### Screening of crystals that contain lithium by band gap

Among 9 crystals that contain lithium, a crystal with a band gap of 5.3 eV, within 0.2 eV, is sought. Calculations with WC in FLEUR are carried out for one candidate after another. The crystal structures had been relaxed with PBEsol before these calculations. The mean atomic mass of each candidate is already known and is listed below.

| candidate | structure | mean atomic mass (u) |
|---|---|---|
| LiIO3 | P6_3 | 36.4 |
| KLiTe | P4/nmm | 57.9 |
| Li8HfO6 | R-3 | 22.0 |
| Li3La2Ag | R-3m | 67.8 |
| LiPb | P4/mmm | 107.1 |
| NaLi2Sb | P6_3mc | 39.7 |
| Li2NbSbO6 | R-3 | 32.5 |
| LiCd | Fd-3m | 59.7 |
| LiI | wurtzite | 66.9 |

The choice was guided by earlier results for crystals that contain lithium, in which the band gap is mostly smaller where the mean atomic mass is higher.

The search begins with LiPb, which gives 0.0 eV. A crystal with a lower mean atomic mass is required, as the last value is too low. NaLi2Sb, whose mean atomic mass is 39.7 u, yields 0.8 eV. With the result too low, Li8HfO6 is taken next, as its mean atomic mass of 22.0 u is lower. It gives 5.4 eV. The target 5.3 eV is thereby met, so this crystal was taken as the one looked for.